### Finding the strain along [11-20] under uniaxial stress that gives ErPt5 (P6/mmm) the wanted density

Problem: at which strain along [11-20] under uniaxial stress does the density of ErPt5 (P6/mmm) reach 17.97 g/cm³, to within 0.01 g/cm³? We answer this with PBEsol calculations in VASP 6.6.1. Keep in mind that calculations are available only at -2.4, -1.6, -0.8 and 0 %, so the answer has to be one of these settings.

At 0 %, the first calculation yields 17.85 g/cm³. So far the result is too low. Recall that stretching a crystal usually lowers its density. Following that, we try −0.8 % next and obtain 17.91 g/cm³. Fitting a straight line to the last two results suggests −1.60 %. Rounding to the nearest available setting, we run −1.6 % and get 17.97 g/cm³. The target is met within the tolerance, and the search is complete.